## A crystal with the wanted band gap among crystals of space group Imm2

Task: among 9 crystals of space group Imm2, locate one whose band gap lies within 0.100 eV of 1.494 eV. Each candidate gets its own HSE06@PBE calculation in GPAW. The structures come from an earlier relaxation with r2SCAN, a different method from the one used here. We already have the mean atomic mass of each candidate, listed here:

| candidate | mean atomic mass (u) |
|---|---|
| Mg2Zn3O5 | 32.47 |
| SiC2 | 17.37 |
| Si3Sn2O10 | 32.11 |
| Si4Ge5Sn | 59.42 |
| Al2InAs2P | 58.27 |
| BaSrSn2S6 | 65.47 |
| B3Sb2As | 58.48 |
| GaIn2SbP2 | 80.51 |
| Na2Bi2S3O | 72.01 |

The choice follows a trend from earlier results: in crystals of space group Imm2, the mean atomic mass and band gap mostly move in opposite directions, so a higher mean atomic mass points to a smaller band gap.

Mg2Zn3O5 goes first, with a band gap of 3.218 eV.

Too high. We pick B3Sb2As with a higher mean atomic mass of 58.48 u and obtain 1.249 eV.

A straight line through the last two results puts the target at a mean atomic mass of about 55.24 u. Of the candidates left, Al2InAs2P comes nearest (58.27 u) and gives 1.990 eV.

The search stops here after three runs. The results so far and the search rule put the wanted mean atomic mass between 58.27 u and 58.48 u, but none of the untried candidates falls in that range. The closest result is 1.249 eV for B3Sb2As.